## Control of the strain normal to the plane of Zr2HfTiN4 (Pmm2) by the biaxial strain in the (001) plane

We ask at which biaxial strain in the (001) plane the strain normal to the plane of Zr2HfTiN4 (Pmm2) reaches 2.5 % within 0.2 %, and answer this with MACE-MPA-0 calculations in MACE 0.3.16. We compute this quantity only at -3, -1.5, +1.5 and +3 %.

Starting at +1.5 %, we obtain a value of -1.2 %. With the current value too low, we turn to -1.5 %, because a crystal that is stretched in a plane usually gets thinner across it. This run yields 1.3 %.

A straight line through the last two runs reaches the target at about -2.9 %. The nearest available setting, -3 %, gives 2.6 %. With this value inside the tolerance around the target of 2.5 %, the search concludes.